## Searching crystals that contain selenium for a wanted Young's modulus

Using MACE with MACE-MPA-0+D3(BJ), I went through 11 crystals that contain selenium one at a time to find one with a Young's modulus of 48.8 GPa, within 1.0 GPa. We already have the formation energy for all candidates from earlier calculations:

```
candidate     structure  formation energy (eV/atom)
Ga2SeS4            C2/m                       -0.51
Hf2Se3S            P3m1                       -1.46
Ga4TeSeS2            Cm                       -0.56
HfPtSe4            P2/m                       -0.78
MgZn2CdSe4           Pm                       -0.79
In2SeS             P3m1                       -0.55
Cd4Hg4Te6SeS       Pmm2                       -0.26
Pt2SnSe3S3           Cm                       -0.43
Bi4TeSe4O            Cm                       -0.51
La2SeO6            C2/c                       -2.64
Sn6Se11S             Cm                       -0.42
```

The choice leans on earlier results for crystals that contain selenium, where a higher formation energy has mostly meant a lower Young's modulus.

First candidate: HfPtSe4. Its Young's modulus comes out at 46.4 GPa. That's too low, so next is a crystal with a lower formation energy: MgZn2CdSe4, at -0.79 eV/atom. It gives 48.8 GPa. So this crystal is the one, and no further candidates need checking.